Solution sheet: effective electron mass of crystals that contain zinc

We look for a crystal with an effective electron mass of 0.238 mₑ, allowing 0.008 mₑ. There are 8 candidates, all crystals that contain zinc. The calculations use PBE in the unnamed plane-wave code, one candidate at a time.

The table below gives the band gap for each candidate. The values come from earlier calculations.

| candidate | structure | band gap (eV) |
|---|---|---|
| Zn4CdSe2S3 | Cm | 1.32 |
| Mg3ZnSn2O8 | Pm | 2.29 |
| ZnCd7TeSe3S4 | Pm | 0.48 |
| MgZn3Cd2Hg2Se8 | Cm | 0.42 |
| Mg2ZnCdO4 | R3m | 1.40 |
| MgZn2HgTe4 | P-4m2 | 0.65 |
| Mg2ZnCdTe4 | P1 | 1.34 |
| Mg4Zn3O7 | C2/m | 2.07 |

Earlier results for crystals that contain zinc help here. In these, the effective electron mass is mostly larger when the band gap is larger.

The first candidate is Mg4Zn3O7. Its effective electron mass comes out as 0.274 mₑ.

The value is too high. A smaller band gap should help, so we try Mg2ZnCdO4 (1.40 eV). It gives 0.242 mₑ.

This crystal matches the target. The search ends.